At which biaxial strain in the (001) plane does the mean nearest-neighbour distance of AlCl3 (C2/m) equal 2.341 Å, within 0.002 Å? PBE+D3(BJ) calculations in the unnamed code are used to answer this. Runs are available at -2.4, -1.2, 0, +1.2 and +2.4 % and at no intermediate or further settings.

The first run, at 0 %, gives 2.331 Å. Because stretching a crystal usually moves its atoms apart, a value that is too low indicates which side to search. The next setting was +2.4 %, and the result was 2.349 Å. From the last two runs, a linear estimate gives roughly +1.3 %. The next run is therefore at +1.2 %, the nearest possible setting, and gives 2.340 Å. This is within the tolerance, so the search ends after three runs.